Target lattice parameter a among crystals of space group Pm-3m that contain nitrogen

One candidate at a time, PBEsol calculations in ABINIT give the lattice parameter a of 11 crystals of space group Pm-3m that contain nitrogen, until one reaches 4.581 Å within 0.030 Å. Each candidate's mean atomic mass is already available, as listed below.

| candidate | mean atomic mass (u) |
|---|---|
| GaAl3N4 | 25.8 |
| Ga3InN | 67.6 |
| Hf4C3N | 95.5 |
| Ca3GeN | 41.4 |
| Zr4C3N | 51.9 |
| Ga3AlN4 | 36.5 |
| Ti4C3N | 30.2 |
| LuTi3N4 | 46.8 |
| Ca3SnN | 50.6 |
| YSc3N | 47.6 |
| Sr3BiN | 97.2 |

Earlier results for crystals of space group Pm-3m that contain nitrogen show that those with a higher mean atomic mass mostly have a larger lattice parameter a, which guides the choice.

The search begins with LuTi3N4, at 4.331 Å. To raise the result, Ga3InN is chosen for its higher mean atomic mass of 67.6 u. It gives 4.377 Å. The value is below the target. A candidate with a higher mean atomic mass, Hf4C3N at 95.5 u, gives 4.583 Å. With the target of 4.581 Å met within tolerance, this crystal ends the search. In total, three runs were made.